Calculations with r2SCAN+D3(BJ), performed in the unnamed code for one candidate at a time, are used to find which of 10 crystals that contain sulfur has a Young's modulus of 12 GPa to within 2 GPa. For each candidate, the formation energy is available from earlier calculations. The values are as follows.

```
candidate   structure  formation energy (eV/atom)
H16C11S2          P-1                      −0.118
ZrHf2Te2S4       C2/m                      −1.579
BiSbSe2S         P2/m                      −0.383
SnSeS            P3m1                      −0.508
Sn2Te3S          Fmm2                      −0.202
Bi3SbSe4S2         Pm                      −0.426
AsTeS2             P1                      −0.103
Th2Se3S3           Pm                      −1.704
ThS3           P2_1/m                      −1.848
BiTeS2             C2                      −0.235
```

In earlier results for crystals that contain sulfur, the crystals with a higher formation energy mostly have a lower Young's modulus. The search makes use of this. Starting with BiTeS2, one obtains a Young's modulus of 22 GPa. Since the result is too high, the search moves to a higher formation energy. The candidate H16C11S2, whose formation energy is −0.118 eV/atom, gives 10 GPa. This result matches the target within the tolerance, so the crystal is the one being looked for. The search required two runs.